The question is which of 12 crystals of three elements has a net spin moment per atom within 0.060 μB of 0.424 μB. Calculations with SCAN in VASP 6.6.1 are made for one candidate after another. The geometries used here come from an earlier relaxation with PBE.

The density of states near the Fermi level of each candidate is known from earlier calculations. The following table lists these values.

```
candidate         DOS within 0.2 eV of the Fermi level (states/eV per atom)
NbRuO4 (Cmmm)                                                          0.34
TiNbO4 (R-3m)                                                          0.64
FeAuSe2 (R3m)                                                          0.82
SrMnPb2 (I4/mmm)                                                       0.50
HfVP2 (Imm2)                                                           0.41
FeCo2Ni (P4/mmm)                                                       0.68
TaCoRe (P3m1)                                                          0.70
Mn6AlSn (P-6m2)                                                        0.67
LiNiO2 (R-3m)                                                          0.51
TiCu4W (F-43m)                                                         0.80
CoNi2Pd (I4/mmm)                                                       1.18
FeNiB2 (I-4m2)                                                         0.45
```

Earlier results for crystals of three elements point to a relation between density of states near the Fermi level and net spin moment per atom. A higher density of states near the Fermi level mostly comes with a larger net spin moment per atom. The search is guided by this relation.

The first calculation is for Mn6AlSn. It yields a net spin moment per atom of 2.313 μB. Since the result lies above the target, a crystal with a lower density of states near the Fermi level is taken next: NbRuO4, at 0.34 states/eV per atom, which gives 0.200 μB. A straight line through the last two points indicates a density of states near the Fermi level of about 0.37 states/eV per atom, and HfVP2, whose density of states near the Fermi level of 0.41 states/eV per atom is the nearest among the rest, returns 0.238 μB. Since the result is too low, SrMnPb2 is chosen next for its higher density of states near the Fermi level of 0.50 states/eV per atom. It yields 1.043 μB. Line through the last two results: density of states near the Fermi level ≈ 0.43 states/eV per atom. Nearest candidate left is FeNiB2 at 0.45 states/eV per atom. It gives 0.383 μB. The target was 0.424 μB, and this result lies within the tolerance. This crystal is therefore the one that was sought.